The aim of this series of runs is to find the strain along [111] under uniaxial stress at which the Fermi velocity of MnAu2Sn (Heusler) reaches 9.064 ×10⁵ m/s, within 0.003 ×10⁵ m/s. Each run is an MS2 calculation in GPAW 26.7.0. Runs can be carried out at -1.5, -0.75, 0, +0.75 and +1.5 % and at no other settings.

The first run, at 0 %, gives 9.046 ×10⁵ m/s.

The value is below the target. Since one run alone does not tell in which direction to go, a second one follows at +0.75 %, giving 9.056 ×10⁵ m/s.

A linear estimate from the last two runs places the target near +1.35 %, so the next run is made at the nearest available setting, +1.5 %. It yields 9.063 ×10⁵ m/s.

This meets the target of 9.064 ×10⁵ m/s within the tolerance, and the search stopped after three runs in total.